## Which pressure brings AlBiO3 (cubic perovskite) to the wanted mean nearest-neighbour distance

You wanted to know at which pressure AlBiO3 (cubic perovskite) has a mean nearest-neighbour distance of 2.030 Å, to within 0.001 Å. I ran AM05 in VASP at several settings to find out. For the setting itself, the options are limited to 0, 2.5, 5 and 10 GPa.

The run at 5 GPa came first, with 2.014 Å. With the current value too low, and given that pressure usually brings the atoms closer together, the sensible next step was 2.5 GPa. It produced 2.022 Å. A straight line through the last two runs reaches the target at about 0.0 GPa. The nearest setting available is 0 GPa, which gave 2.030 Å. Since that falls inside the tolerance, no further runs were needed. In total it took three runs.